For Zr2Rh3Mo (R-3m), the biaxial strain in the (0001) plane is varied until the density of states near the Fermi level equals 0.82 states/eV per atom within 0.01 states/eV per atom. Each run uses PBEsol in FLEUR. Structural relaxation was done in advance, with PBE. Only the settings -3, -1.5, 0, +1.5 and +3 % are accessible to the calculations.

Starting point: 0 %, with a result of 0.90 states/eV per atom.
Too high. A second run at −3 % is needed to see which way the value moves. It gives 0.82 states/eV per atom.
The result matches 0.82 states/eV per atom within the tolerance. The search ends here.